At which biaxial strain in the (001) plane does the band gap of TaAlO4 (Cmc2_1) reach 3.039 eV, within 0.020 eV? I answered this with PBE calculations in SIESTA 5.4.2. The crystal structures were relaxed with PBEsol before these calculations. I have 0, +0.75, +1.5 and +2.25 % to choose from when setting up runs, and nothing in between.

I started at 0 %, which gives 3.200 eV.

Since the starting setting was already an extreme one and the result was too high, I could only move in one direction. The next run, with +0.75 %, gives 3.036 eV. This meets the target of 3.039 eV within the tolerance, and I stopped after two runs.